Screening crystals of four elements for a required effective electron mass

Among 8 crystals of four elements, we want the one whose effective electron mass lies within 0.050 mₑ of 0.374 mₑ. We calculate the effective electron mass for one candidate at a time with PBEsol, using GPAW. The structures used here were first relaxed with PBE. The tabulated values were then calculated on those fixed structures.

Earlier calculations give the following values of band gap for the candidates:

| candidate | structure | band gap (eV) |
|---|---|---|
| YAlSi2O7 | C2 | 4.7 |
| Zn3CdTe3S | Pmm2 | 0.5 |
| YAlGa2N4 | Pm | 1.6 |
| BaHfAl2O6 | P4/mmm | 2.0 |
| ZrSi2SnO8 | P1 | 3.2 |
| LiCdAsO4 | I-4 | 2.5 |
| Mg2Cd2TeSe3 | P3m1 | 0.8 |
| VCu3SeS3 | R3m | 0.9 |

Among crystals of four elements, a larger band gap has mostly gone with a larger effective electron mass in earlier results, and this guides which candidate to try next.

Run 1: VCu3SeS3, giving 1.601 mₑ.

Since the value is too high, the next choice is Zn3CdTe3S, whose band gap of 0.5 eV is smaller. It yields 0.073 mₑ.

The last two results, joined by a straight line, indicate a band gap of about 0.6 eV. The next candidate is therefore Mg2Cd2TeSe3, whose band gap of 0.8 eV is closest, and the calculation gives 0.109 mₑ.

The search ends without a result. Its guiding rule points to a band gap in the range 0.8 eV to 0.9 eV, but the list of untried candidates contains nothing in that range. For reference, the closest value obtained was 0.109 mₑ, for Mg2Cd2TeSe3.